Searching crystals that contain molybdenum for a target Fermi velocity

Among 13 crystals that contain molybdenum, one with a Fermi velocity of 4.682 ×10⁵ m/s (tolerance 0.100 ×10⁵ m/s) is sought. Each candidate is calculated separately, WC in GPAW 26.7.0. The crystal structures had been relaxed with PBEsol before these calculations.

The mean atomic mass is already known for every candidate:

```
candidate,structure,mean atomic mass (u)
WMoC,R3m,97.27
NbMo3,Cmmm,95.19
MnMoP2,P-3m1,53.21
VMoN2,R-3m,43.73
RuMoN2,R-3m,56.26
MoSiC,I4mm,45.35
MoP,WC type,63.46
CrMoN2,R-3m,43.99
VMoN2,P4/mmm,43.73
TaW2Mo,P2/m,161.15
VMoC,R3m,52.97
NbMoN2,P-3m1,54.22
HfMoN2,P4/mmm,75.61
```

For crystals that contain molybdenum, earlier results link mean atomic mass and Fermi velocity: where the mean atomic mass is higher, the Fermi velocity is mostly higher as well. This sets the order of the search. The first candidate is VMoN2 (P4/mmm). Its Fermi velocity comes out as 3.835 ×10⁵ m/s. Too low, so a crystal with a higher mean atomic mass is next: RuMoN2 (mean atomic mass 56.26 u). It gives 4.637 ×10⁵ m/s. The result is close enough to 4.682 ×10⁵ m/s, and the search ends with this crystal.